The search concerned SiGe (zinc blende): at which strain along [001] under uniaxial stress would its band gap be 0.55 eV, within 0.03 eV? It was carried out with HSE06 in the unnamed code. Only the settings -3.6, -2.4, -1.2 and 0 % were open to calculation.

A first run was made at 0 %. It gave 1.09 eV. The first run used the extreme setting at one end of the available range, and its value was already too high. Only settings on one side of it could therefore bring the value down, and the next run used −2.4 %, which gave 0.73 eV. By a linear estimate through the last two points, the target lay at about −3.6 %. At −3.6 %, the nearest setting that could be used, the result was 0.54 eV. The result was therefore close enough to the target of 0.55 eV, and no further runs were made.